**Adjustment of share of S replaced by Se to a target density in PbS2 (Fd-3m)**

Calculations with r2SCAN, carried out in the unnamed code, are used to find the share of S replaced by Se at which PbS2 (Fd-3m) has a density of 6.53 g/cm³, to within 0.06 g/cm³. At settings other than 0, 37.5, 62.5, 75 and 100 %, no runs could be done.

A first run is made at 37.5 %. It gives 6.13 g/cm³. Being too low, the result calls for a change of setting whose direction is not yet known. The run at 62.5 % gives 6.40 g/cm³. A straight line through the last two runs reaches the target at about 75 %. The nearest available setting is 75 %, which gives 6.54 g/cm³. At 75 % the value is 6.54 g/cm³, which satisfies the target. In all, three runs were required.